A search among crystals that contain caesium for a specified effective electron mass

This brief records a search among 12 crystals that contain caesium for an effective electron mass of 0.056 mₑ (tolerance 0.010 mₑ). Each candidate is calculated in turn with VASP 6.6.1 at the HSE06 level. The table below lists the band gap of each candidate, taken from previous calculations.

| candidate | band gap (eV) |
|---|---|
| CsNa2Sb (Heusler) | 1.2 |
| Cs3RbPb4Br12 (Im-3m) | 2.3 |
| CsNO3 (R3m) | 5.3 |
| CsZnAs (P-6m2) | 1.1 |
| Cs2Ge2O3 (R-3m) | 1.8 |
| CsPbBr3 (cubic perovskite) | 2.3 |
| CsRb3Pb4Br12 (Im-3m) | 2.3 |
| Cs2AgBiCl6 (Fm-3m) | 2.9 |
| CsNa2As (Heusler) | 1.2 |
| CsRbPb2Br6 (P4/mmm) | 2.3 |
| Cs2Pb2O3 (R-3m) | 2.1 |
| CsNa2Bi (Heusler) | 0.6 |

Previous calculations on crystals that contain caesium show that a larger effective electron mass is mostly found together with a larger band gap. The next candidate is chosen with this in mind. The search starts with CsNa2As, and the result is 0.112 mₑ. The last value being too high, CsZnAs follows, with a smaller band gap of 1.1 eV. It returns 0.105 mₑ. Being too high, the last result points to a smaller band gap. CsNa2Bi, with 0.6 eV, is calculated next and gives 0.052 mₑ. With this result inside the tolerance, the crystal is identified and the search stops.